# Search among crystals of space group P4mm that contain germanium for a crystal with a given density of states near the Fermi level

Aim: a crystal among 15 crystals of space group P4mm that contain germanium with a density of states near the Fermi level of 0.475 states/eV per atom, within 0.020 states/eV per atom. Method: PBE in FLEUR, one candidate at a time. The crystal structures were relaxed beforehand with PBEsol. The table lists the known mean atomic mass of each candidate.

| candidate | mean atomic mass (u) |
|---|---|
| W2Si3Ge | 87 |
| IrRuGePb | 143 |
| ZnAlGe | 55 |
| TiWGe2 | 94 |
| NiPdSiGe | 66 |
| CoNi3Si2Ge2 | 55 |
| TiMoGe2 | 72 |
| YPd3Ge | 96 |
| Mn3GaCo3Ge | 60 |
| BaPd2GeP | 91 |
| TiTaGe2 | 94 |
| Mo2Si3Ge | 58 |
| TaIrRuGe | 137 |
| IrRuSiGe | 99 |
| Ta2Si3Ge | 86 |

Earlier results for crystals of space group P4mm that contain germanium show that those with a higher mean atomic mass mostly have a higher density of states near the Fermi level. I use this to guide the choice of the next candidate.

1. The first candidate is BaPd2GeP, which gives 0.417 states/eV per atom.
2. With the result below the target, I go to a higher mean atomic mass and calculate IrRuSiGe (99 u). It gives 0.472 states/eV per atom.

This is the crystal sought. The search is complete.